### Finding the biaxial strain in the (001) plane that gives K3AuO (Pm-3m) the desired density

Calculations with r2SCAN in GPAW were used to determine at which biaxial strain in the (001) plane the density of K3AuO (Pm-3m) comes to 3.92 g/cm³, within 0.01 g/cm³. Runs are available at -1.5, -1, -0.5 and 0 % and at no other settings, which means the setting in question can only be one of these.

Starting at 0 %, the calculation gives 3.86 g/cm³.

It is known that stretching a crystal usually lowers its density. With the current value too low, this pointed the search toward −1 %, and the run there gave 3.92 g/cm³.

This satisfies the tolerance, and the search is complete.